Among 11 point defects in crystals that contain indium, a crystal with a maximum gap near the Fermi level of 0.52 eV (tolerance 0.10 eV) is sought. Candidates are calculated one after the other with HSE06 using VASP. Values of the distance to the site's neighbours are available for all candidates from earlier calculations. They are set out in the following table.

```
candidate   crystal structure                      defect  mean distance to neighbours (Å)
Sc2GaIn2N5                R3m                       20% C                           2.3435
AlInAs2                  P3m1  Si-doped, cell of 36 atoms                           2.4734
Ga2In3P5                I-4m2                      10% Te                           2.7776
InCuO2                   R-3m                     12.5% S                           2.1292
InAgO2                   R-3m  Hg-doped, cell of 28 atoms                           2.3469
GaInO3               P6_3/mmc                      25% Al                           1.8902
CuInS2                  I-42d                      25% Ga                           2.3113
InCuTe2                 I-42d                    12.5% Bi                           2.7695
TaInO4                   P2/c  Zn-doped, cell of 24 atoms                           2.1286
InSb                 wurtzite                    4.17% Cd                           2.8096
InAgSe2                 I-42d  Si-doped, cell of 40 atoms                           2.3183
```

The choice is guided by earlier results for point defects in crystals that contain indium, in which the maximum gap near the Fermi level is mostly smaller where the distance to the site's neighbours is larger.

A first calculation is made for GaInO3 with 25% Al, giving 3.32 eV. The value exceeds the target. Next, Si-doped AlInAs2 is chosen for its larger distance to the site's neighbours (2.4734 Å), and 0.93 eV is obtained. Since the result is too high, a larger distance to the site's neighbours is required. The candidate InCuTe2 with 12.5% Bi (2.7695 Å) gives 0.35 eV. On the basis of the results obtained and the rule by which the search was guided, the wanted crystal is expected to have a distance to the site's neighbours between 2.4734 Å and 2.7695 Å. No untried candidate falls within this range, and the search is therefore closed without a match. The closest result, 0.35 eV, was obtained for InCuTe2 with 12.5% Bi.